### Finding the biaxial strain in the (0001) plane that gives SrCaO2 (R-3m) a target in-plane stress

The aim here is to find the biaxial strain in the (0001) plane at which SrCaO2 (R-3m) has an in-plane stress of 4.11 GPa, within 0.40 GPa, using r2SCAN calculations in VASP 6.6.1. Only the settings -2, -1, +1 and +2 % are available for runs in this workflow.

Starting at -2 % gives a value of -4.49 GPa. Because more stretching needs more tensile stress and the current value is too low, the workflow selects +1 % as the next setting. It returns 2.04 GPa. Drawing a straight line through the two most recent points suggests about +2.0 %. The closest setting that can be used is +2 %, yielding 3.95 GPa. As this falls within the tolerance, the search is complete after three runs.